**Looking through crystals of space group R3m for a crystal with a given band gap**

We search 10 crystals of space group R3m for one with a band gap of 1.531 eV to within 0.080 eV, running GFN1-xTB calculations in tblite one candidate at a time. We took structures that had already been relaxed with r2SCAN. Here are the candidates together with their known mean atomic mass.

```
candidate  mean atomic mass (u)
SiC                          20
Si5Ge4C                      44
TaSi7C8                      30
Si7Sn                        39
Si7Ge                        34
MoSi7C8                      24
NbSi6C7                      25
Si12Ge3Sn                    42
HfSi7C8                      29
Si7GeC8                      23
```

We let earlier results for crystals of space group R3m guide the choice. In those, the ones with a higher mean atomic mass mostly have a smaller band gap. The search begins with TaSi7C8, which gives 0.000 eV. Since the result is below the target, we pick a crystal with a lower mean atomic mass, namely SiC (20 u). It gives 2.268 eV. From a straight line through the last two points, the target should sit at a mean atomic mass of about 23 u. Si7GeC8, at 23 u, is the closest one left and gives 2.101 eV. That is too high, so the next candidate should have a higher mean atomic mass: HfSi7C8, with 29 u. It gives 1.495 eV. That matches the target of 1.531 eV, so this is the crystal we were looking for, found after four runs.